For 11 germanium-doped crystals, the question is which one has a substitution energy of 2.3 eV within 0.2 eV. Runs use PBEsol with Quantum ESPRESSO 7.5, one crystal at a time.

The table lists the distance to the site's neighbours of every candidate, taken from earlier calculations.

```
candidate  crystal structure                                                                defect  mean distance to neighbours (Å)
Al3Pt2                 P-3m1                                            Ge-doped, cell of 30 atoms                            2.816
TaMoCN                   R3m                                            Ge-doped, cell of 28 atoms                            2.502
SnP                rock salt                                            Ge-doped, cell of 32 atoms                            2.790
GaPbBO4                 Pnma                                            Ge-doped, cell of 28 atoms                            1.920
Ga3InO6                   R3                                            Ge-doped, cell of 40 atoms                            1.965
AlGaO3                    Cm                                            Ge-doped, cell of 30 atoms                            2.045
Y2PCl3                P4/mmm                                            Ge-doped, cell of 24 atoms                            2.880
Al2AsP                   R3m  Ge-doped, +0.5% biaxial strain in the (0001) plane, cell of 28 atoms                            2.447
In3P2N                    Pm                                            Ge-doped, cell of 24 atoms                            2.575
SrZn2P2                P-3m1                                            Ge-doped, cell of 30 atoms                            2.487
ScAl2GaO6                 R3                                            Ge-doped, cell of 40 atoms                            2.055
```

The candidates are germanium-doped crystals. Earlier results for germanium-doped crystals indicate that a larger distance to the site's neighbours mostly comes with a lower substitution energy, and this guides which candidate is tried.

Ge-doped In3P2N comes first and gives 0.7 eV. This is too low, so a crystal with a smaller distance to the site's neighbours is next: Ge-doped ScAl2GaO6, with 2.055 Å. It gives 5.4 eV. By linear estimate from the last two results, the target lies near a distance to the site's neighbours of 2.398 Å. The closest remaining candidate, Ge-doped Al2AsP at 2.447 Å, gives 1.7 eV. No untried candidate has a distance to the site's neighbours between 2.055 Å and 2.447 Å, the interval indicated by the search rule and the results obtained. The search stopped after three runs. Closest value: 1.7 eV, for Ge-doped Al2AsP.